Among 12 films that contain tantalum, a crystal with a density of states near the Fermi level of 0.293 states/eV per atom, within 0.020 states/eV per atom, was sought. Candidates were calculated one after another using PBE in GPAW 26.7.0.

Earlier calculations had already given mean nearest-neighbour distance for every candidate. These values are listed below.

```
candidate        crystal structure                     film  mean nearest-neighbour distance (Å)
TaGa3(100)                  I4/mmm                    7.7 Å                               2.7008
Ta2NbTe6(010)                   Cm                    3.6 Å                               2.6855
TiTaMo2Si4(100)                  –   8 Å, Ta at the surface                               2.4474
TiTaSi2Ge2(100)                 C2                    4.3 Å                               2.6034
TiTaSi4(001)                     –   9 Å, Ta at the surface                               2.5624
TaSi2(0001)                      –   9 Å, Ta at the surface                               2.6022
Ta2W7(001)                       –  14 Å, Ta at the surface                               2.7428
TiTa2C3(10-10)               P-3m1                    5.4 Å                               2.0263
TiTaRe2(110)               Heusler                    4.5 Å                               2.6148
Ta4W(111)                        –   10 Å, W at the surface                               2.6845
TaSiC2(11-20)                 P3m1                    6.4 Å                               1.9007
TaReSi4(100)                  C2/m                    7.9 Å                               2.5385
```

Candidates were picked using a trend seen in earlier results for films that contain tantalum, where those with a larger mean nearest-neighbour distance mostly showed a higher density of states near the Fermi level.

1. TiTaSi2Ge2(100) was calculated first and gave 0.429 states/eV per atom.
2. To bring the value down toward the target, TiTaMo2Si4(100) was taken next for its smaller mean nearest-neighbour distance of 2.4474 Å. The result was 0.601 states/eV per atom.
3. Against the rule of thumb, the value for TiTaMo2Si4(100) lay further from the target, so mean nearest-neighbour distance was not all that counted. More candidates followed. Being too high, the value called for a crystal with a smaller mean nearest-neighbour distance. TiTa2C3(10-10), at 2.0263 Å, was chosen and gave 0.634 states/eV per atom.
4. The result for TiTa2C3(10-10) moved away from the target, against the rule of thumb, so mean nearest-neighbour distance was not all that counted. The search continued. Being too high, the value called for a crystal with a smaller mean nearest-neighbour distance. TaSiC2(11-20), at 1.9007 Å, was chosen and gave 0.280 states/eV per atom.

This crystal met the tolerance, and the search ended with it. In total, four runs were made.